The aim here is to find the biaxial strain in the (001) plane at which the density of SnO (P4/nmm) comes to 5.80 g/cm³, within 0.01 g/cm³. Each step is a PBE+D3 calculation run in CP2K 2026.2. Since calculations could be done at 0, +1.2, +2.4 and +3.6 % only, the question must be answered among these values.

We begin at 0 % and obtain 6.07 g/cm³. At present the result is too high. We know that stretching a crystal usually lowers its density, and this points towards +2.4 %. That setting gives 5.88 g/cm³.

Fitting a straight line to the last two runs puts the target at about +3.4 %. We take +3.6 %, as close as we can get, and find 5.80 g/cm³. We have thus reached 5.80 g/cm³ within the tolerance, and the search finishes here.